Which of 13 crystals that contain aluminium has a minimum direct gap of 2.95 eV, within 0.20 eV? We calculate the minimum direct gap one candidate at a time with PBEsol in the unnamed code.

The table below lists the mean atomic mass of each candidate, which is already known.

```
candidate   structure  mean atomic mass (u)
AlCd2AuSe4      I-42m                  95.6
Y2Al2InN5         R3m                  41.7
AlIn3N4          P3m1                  53.4
Y2ScAlO6        P-6m2                  34.6
AlInBAs3           Cm                  62.9
SrLaAlO4         I4mm                  45.4
AlGaAg2S4         I-4                  55.1
YAlN2            P3m1                  36.0
BaAlBO3F2       P-62c                  32.6
Al3InN4          C2/m                  31.5
AlIn3N4         P-43m                  53.4
Y3AlO6             R3                  39.0
AlGa2Au3O6       C2/m                  71.1
```

Guiding the search is a trend seen earlier in crystals that contain aluminium, whose members with a higher mean atomic mass mostly show a smaller minimum direct gap. We start with AlIn3N4 (P-43m), which gives 0.53 eV. The value lies below the target. Next is Al3InN4, whose mean atomic mass of 31.5 u is lower, and it gives 3.04 eV. This crystal is the one sought, so the search ends after two runs.